Target volume per atom among crystals of space group R-3m that contain fluorine

Target: a volume per atom of 14.88 Å³, within 0.40 Å³, among 13 crystals of space group R-3m that contain fluorine. Each candidate is calculated in turn with r2SCAN in GPAW. The mean atomic mass of each candidate is already known:

\begin{tabular}{lr}
\hline
candidate & mean atomic mass (u) \\
\hline
CuSbF4 & 43.5 \\
NaBiF4 & 51.3 \\
NaScF4 & 24.0 \\
NaPF4 & 21.7 \\
NaAsF4 & 29.0 \\
NaHgF2 & 65.4 \\
NaHF2 & 15.5 \\
NaInF2 & 44.0 \\
ScAgF4 & 38.1 \\
Cs2ZrZn3F12 & 43.4 \\
Cs2ClF & 80.1 \\
YSeF & 62.3 \\
Cs4CdNi3F12 & 52.4 \\
\hline
\end{tabular}

Among crystals of space group R-3m that contain fluorine, a higher mean atomic mass has mostly gone with a larger volume per atom in earlier results. The search uses this as a guide. ScAgF4 comes first and gives 13.05 Å³. The value is below the target. A candidate with a higher mean atomic mass, CuSbF4 at 43.5 u, gives 13.51 Å³. By a straight line through the two latest results, the target lies near a mean atomic mass of 59.6 u. YSeF, at 62.3 u, is nearest and gives 21.68 Å³. A straight line through the last two points meets the target at a mean atomic mass of about 46.7 u, so NaInF2 (44.0 u) is next. It gives 14.92 Å³. With the target of 14.88 Å³ met within tolerance, this crystal ends the search. In total, four runs were made.